## Searching over the thickness of a film with (001) faces for a wanted surface energy of Ta (bcc)

This search concerns Ta (bcc). We want its surface energy to come to 2.758 J/m², within 0.003 J/m², by choosing the thickness of a film with (001) faces. Each setting is calculated with PBEsol in Quantum ESPRESSO 7.5. Settings in between cannot be run. The allowed settings are 6.6, 11.5, 16.4 and 21.3 Å.

We start at 6.6 Å. The result is 3.035 J/m².

The first run sits at one end of the available settings. Its value is too high. Settings on one side remain to be tried. Next comes 16.4 Å, with a result of 2.756 J/m².

The tolerance is met. The search took two runs in total.